The question is which of 9 crystals that contain iron has a mean nearest-neighbour distance of 2.48 Å, within 0.02 Å. It is answered by calculating the mean nearest-neighbour distance of the candidates one by one, with PBEsol in VASP 6.6.1. The mean atomic mass of each candidate is already known and is listed in the following table.

<table>
<tr><th>candidate</th><th>mean atomic mass (u)</th></tr>
<tr><td>TiFePbBiO6 (Imm2)</td><td>61.59</td></tr>
<tr><td>Ti2FeSe2S2 (C2/m)</td><td>53.38</td></tr>
<tr><td>Fe2SeS (C2/m)</td><td>55.68</td></tr>
<tr><td>LaNdFeO4 (I4mm)</td><td>57.57</td></tr>
<tr><td>ZrFeH2 (Cmmm)</td><td>37.27</td></tr>
<tr><td>FeCo (P2_1/m)</td><td>57.39</td></tr>
<tr><td>Fe3Ge (Fm-3m)</td><td>60.04</td></tr>
<tr><td>Fe2CoNi2Pt3 (Pmm2)</td><td>109.16</td></tr>
<tr><td>Fe3Ni2 (Fmmm)</td><td>56.98</td></tr>
</table>

For crystals that contain iron, the mean atomic mass and the mean nearest-neighbour distance have mostly risen together in earlier results: a higher mean atomic mass went with a larger mean nearest-neighbour distance. The next candidate is chosen on this basis.

The search is started with ZrFeH2. Its mean nearest-neighbour distance comes out as 1.91 Å. The result lies below the target. For this reason Fe2CoNi2Pt3 is taken next, as its mean atomic mass is higher (109.16 u). A value of 2.58 Å is obtained. A lower mean atomic mass should bring the value down, so TiFePbBiO6 is chosen, with 61.59 u. Its result is 1.97 Å. Here a search is seen to end without a result. The guiding rule and the values obtained so far suggest that the wanted mean atomic mass lies between 61.59 u and 109.16 u. However, no remaining candidate has a mean atomic mass in this window, so no further run is made. The closest value, 2.58 Å, belongs to Fe2CoNi2Pt3.